For Si5GeN8 (Cc), the shear strain between [001] and [010] giving a minimum direct gap of 4.274 eV within 0.006 eV is located with PBE+D3(BJ) calculations in CP2K. The crystal structures were relaxed with PBEsol before these calculations. The settings available for runs are limited to 0, +2.25, +4.5 and +6.75 %.

Starting at +2.25 %, the result is 4.309 eV. The value is too high. To find which way to go, a run at +4.5 % is made, giving 4.271 eV. This result lies within the tolerance of the target value, so no further runs were made. Interpolation between the runs places exactly 4.274 eV at about +4.32 %.